Aim of this experiment: find the pressure that brings the lattice parameter b of Ba3ZrTi2O9 (Cmm2) to 17.1578 Å (tolerance 0.0100 Å). Method: PW91, as implemented in SIESTA. For this question, only the settings 0, 2.5, 5, 7.5 and 10 GPa are open to us in the runs.

The starting point is 5 GPa, with a result of 17.1180 Å.

Known from physics: pressure usually shortens the lattice parameters. With the current value too low, the search moves to 0 GPa and obtains 17.2673 Å.

Drawing a straight line through the last two results, we expect the target near 3.7 GPa. The closest setting we can use is 2.5 GPa. It gives 17.1913 Å.

The target of 17.1578 Å is enclosed by the results for 2.5 GPa and 5 GPa, two neighbouring settings, but the tolerance is met by neither. The nearer result belongs to 2.5 GPa and is 17.1913 Å. If one joins the two results by a straight line, it crosses the target at about 3.6 GPa.